The aim was a mean nearest-neighbour distance of 2.7650 Å for CdSn2PbS4 (C2/m), with a tolerance of 0.0007 Å, reached by varying the biaxial strain in the (100) plane. All runs were done in VASP at the PBEsol level. Runs were available for -2.25, -1.5, -0.75 and 0 %, and only for these.

A first run was made at 0 %. It gave 2.7573 Å. The value from the first run was too low. That run had used an extreme setting, so all remaining settings lay on one side of it, and -0.75 % came next, giving 2.7652 Å. The search ended here, since the result was within the tolerance. By interpolating between the runs, the setting for exactly 2.7650 Å was estimated at about -0.731 %.